### Finding the strain along [0001] under uniaxial stress that gives ScAl2N3 (P3m1) a target effective electron mass

At what strain along [0001] under uniaxial stress does ScAl2N3 (P3m1) reach an effective electron mass of 1.211 mₑ, within 0.010 mₑ? I worked it out with PBEsol calculations in Quantum ESPRESSO 7.5. The only settings I can do runs at are 0, +1, +2 and +3 %.

At +1 % the first calculation gives 1.120 mₑ. That falls short of the target. With only one run the direction is unknown, so I checked +3 %, which gives 1.308 mₑ. From a linear estimate on the last two runs, the target should be at about +2.0 %. I went with +2 %, the nearest option, and it gives 1.208 mₑ. That meets the target within the tolerance, after three runs.

The table below lists all of these runs in the order I ran them.

```
strain (%),electron mass (mₑ)
1,1.120
3,1.308
2,1.208
```